### Looking through crystals that contain yttrium for a crystal of the right volume per atom

The task is to pick, from 13 crystals that contain yttrium, a crystal whose volume per atom is 14.0 Å³, within 0.2 Å³. The volume per atom is computed with SevenNet-0 in SevenNet 0.13.0, one candidate after another. As a guide, the mean atomic mass of all candidates is listed here.

| candidate | mean atomic mass (u) |
|---|---|
| YGaO3 (R-3c) | 41.3 |
| Y4N3F3 (P2/m) | 45.5 |
| LuYO3 (R32) | 62.4 |
| Y2Sc3InN6 (Cm) | 42.6 |
| LaY2NbO7 (Cmcm) | 47.4 |
| YZr3HfAlN2 (P3m1) | 74.5 |
| YRu2ReSi2 (Cmmm) | 88.9 |
| Y2PtSnO6 (R-3) | 58.8 |
| Y3ZnTlP4 (P-43m) | 73.4 |
| Ba2YCu3O7 (Pmmm) | 51.2 |
| YAgSO (R3m) | 61.2 |
| YGa2InN4 (P-42m) | 49.9 |
| YB2 (P6/mmm) | 36.8 |

In crystals that contain yttrium, the mean atomic mass and volume per atom have tended to move together in earlier results: a higher mean atomic mass mostly means a larger volume per atom. That guides the search. Starting with YZr3HfAlN2, the calculated volume per atom is 18.2 Å³. Too high, so the next choice is YAgSO, whose mean atomic mass is lower at 61.2 u. The result is 17.6 Å³. Since the result is too high, I moved to a crystal with a lower mean atomic mass, namely YGa2InN4 (49.9 u), which gives 14.5 Å³. A linear estimate based on the last two results points to a mean atomic mass of around 48.1 u. I took LaY2NbO7, whose mean atomic mass of 47.4 u is closest, and got 14.0 Å³. This crystal matches the target within tolerance, which ends the search.